### LiFe6Ge3Sn (R3m): finding the biaxial strain in the (0001) plane that gives a chosen net spin moment per atom

At what biaxial strain in the (0001) plane does the net spin moment per atom of LiFe6Ge3Sn (R3m) reach 1.021 μB, within 0.005 μB? Calculations with PBEsol in SIESTA 5.4.2 answer this question. The settings open to calculation are -2.4, -1.6, -0.8 and 0 %.

We begin at -2.4 %. The result is 0.922 μB.

With the first run at the edge of the range and its value too low, one side of the range is closed. The next run is at -1.6 %. Its value is 0.944 μB.

A further step in the same direction is needed. The run at -0.8 % gives 0.990 μB.

A linear estimate from the last two runs puts the target near -0.26 %. We run at 0 %, the closest available setting, and obtain 1.021 μB.

The tolerance is satisfied. The search therefore ends.